**Among germanium-doped crystals, a crystal with the wanted substitution energy**

Out of 9 germanium-doped crystals, we want the one with a substitution energy of 1.02 eV within 0.05 eV. The substitution energy comes from PBEsol calculations in VASP 6.6.1, done candidate by candidate.

From earlier calculations we already know the distance to the site's neighbours of every candidate. Here they are:

```
candidate   crystal structure                                                                defect  mean distance to neighbours (Å)
HfCo2Si2               I4/mmm                                            Ge-doped, cell of 25 atoms                           2.2912
GaP               zinc blende                                            Ge-doped, cell of 32 atoms                           2.3808
GaInAsP                   R3m                                            Ge-doped, cell of 32 atoms                           2.4294
TiSb2                  I4/mcm                                            Ge-doped, cell of 24 atoms                           2.8406
CoCuSi4                  R-3m  Ge-doped, +4.5% biaxial strain in the (0001) plane, cell of 24 atoms                           2.6427
Ta6Ni16Si7              Fm-3m                                            Ge-doped, cell of 29 atoms                           2.2861
GaPd5As                P4/mmm                                            Ge-doped, cell of 28 atoms                           2.7546
ZnSiP2                    R3m                                            Ge-doped, cell of 28 atoms                           2.3405
ZnGa4CdO8               F-43m                                            Ge-doped, cell of 28 atoms                           1.9536
```

To pick candidates we lean on earlier results for germanium-doped crystals: those with a larger distance to the site's neighbours mostly have a lower substitution energy.

1. Our first calculation is for Ge-doped GaP: 1.54 eV.
2. Too high. The next candidate is Ge-doped CoCuSi4, with a larger distance to the site's neighbours of 2.6427 Å, and it gives 0.36 eV.
3. A linear estimate from the last two results points to a distance to the site's neighbours of about 2.4962 Å. The closest remaining candidate is Ge-doped GaInAsP, at 2.4294 Å. It gives 1.00 eV.

That is within the tolerance, so this is the crystal we were looking for.